Finding the biaxial strain in the (0001) plane that gives ScGaN2 (R-3m) the wanted in-plane stress

This section asks which biaxial strain in the (0001) plane gives ScGaN2 (R-3m) an in-plane stress of -2.8 GPa, within 0.5 GPa. Each run is a PBEsol calculation in the unnamed plane-wave code. The calculations are limited to a fixed set of settings, namely -1, -0.5, +0.5 and +1 %.

At +1 %, the starting point, the result is 5.0 GPa.

So far the value is too high. Since more stretching needs more tensile stress, the next run moves to the side that this points to, with -0.5 %, and gives -2.6 GPa. That is within the tolerance, so the search stops here.